We seek the biaxial strain in the (001) plane at which Si14GeSn (P-42m) attains a strain normal to the plane of −1.32 % to within 0.10 %, determining it through PET-OMat-S calculations in UPET 0.3.1. Calculations are available only at -1.6, -0.8, +0.8 and +1.6 %, so the answer has to be drawn from these settings.

The first run, at −0.8 %, gives 0.62 %. The result so far was too high, and since a crystal that is stretched in a plane usually gets thinner across it, the next run used +0.8 %, which gave −0.61 %. A straight line through the last two runs reaches the target at about +1.72 %, and the nearest available setting, +1.6 %, gives −1.25 %. The result is therefore close enough to the target, and the search concluded after three runs.